Which of the crystals of space group R3 has the wanted Young's modulus

Which of 14 crystals of space group R3 has a Young's modulus of 190.40 GPa, within 7.00 GPa? The Young's modulus is calculated for one candidate at a time with PBEsol in VASP 6.6.1.

The table below lists the formation energy of each candidate, as known from earlier calculations.

\begin{tabular}{lr}
\hline
candidate & formation energy (eV/atom) \\
\hline
AlGa3O6 & -2.2508 \\
Li2TaSbO6 & -2.2835 \\
Y2GaInO6 & -2.6801 \\
ScGa2BiO6 & -2.1507 \\
CaMgSn2O6 & -2.2773 \\
NaSn2BiO6 & -1.6392 \\
KLiTa2O6 & -2.7224 \\
Ag3SBr & -0.1721 \\
AlGa3S6 & -0.7002 \\
YScGa2O6 & -2.7316 \\
Zr3Si3N8 & -1.2461 \\
Sc2AlGaS6 & -1.3352 \\
AlGa2InS6 & -0.6856 \\
AlGa3Se6 & -0.5121 \\
\hline
\end{tabular}

Among crystals of space group R3, a higher formation energy has in earlier results mostly gone together with a lower Young's modulus. The search draws on this tendency.

1. Starting with Sc2AlGaS6, we obtain 73.63 GPa.
2. Too low a result points to a crystal with a lower formation energy. The choice is YScGa2O6, with -2.7316 eV/atom. It yields 192.21 GPa.

This value is close enough to the target of 190.40 GPa. The search among the crystals ends here.